Matching a target density of states near the Fermi level within a set of sheets that contain selenium

The task is to pick, from 12 sheets that contain selenium, a crystal whose density of states near the Fermi level is 0.27 states/eV per atom, within 0.02 states/eV per atom. The density of states near the Fermi level is computed with LDA in CP2K, one candidate after another. For each candidate we already have the mean nearest-neighbour distance from earlier calculations:

| candidate | form | mean nearest-neighbour distance (Å) |
|---|---|---|
| Bi3Se4 | single layer | 2.8782 |
| Ga2Te2Se | single layer | 2.7018 |
| Sc2Te2Se | single layer | 2.7834 |
| Ga2GeSe4 | single layer | 2.5321 |
| MnPSe3 | single layer | 2.2923 |
| V3Se4S2 | single layer | 2.3561 |
| GaHgSe2 | single layer | 2.5167 |
| MoTeSe | single layer | 2.5825 |
| TiSnSe4 | single layer | 2.5639 |
| MoSnSe4 | single layer | 2.5447 |
| ZrTeSe | 2 layers | 2.7228 |
| CrSe2 | single layer | 2.4379 |

Among sheets that contain selenium, the earlier results show a trend: a larger mean nearest-neighbour distance mostly comes with a lower density of states near the Fermi level. This tells us where to look.

1. For the first calculation I took Ga2GeSe4. The result is 0.18 states/eV per atom.
2. Too low, so the next choice is CrSe2, whose mean nearest-neighbour distance is smaller at 2.4379 Å. The result is 0.83 states/eV per atom.
3. A linear estimate based on the last two results points to a mean nearest-neighbour distance of around 2.5191 Å. I took GaHgSe2, whose mean nearest-neighbour distance of 2.5167 Å is closest, and got 0.55 states/eV per atom.

So the search stops here without a hit. From what we have computed and the rule we followed, the mean nearest-neighbour distance of the wanted crystal should lie between 2.5167 Å and 2.5321 Å. None of the remaining untried candidates lies there, and the nearest value we found was 0.18 states/eV per atom, for Ga2GeSe4.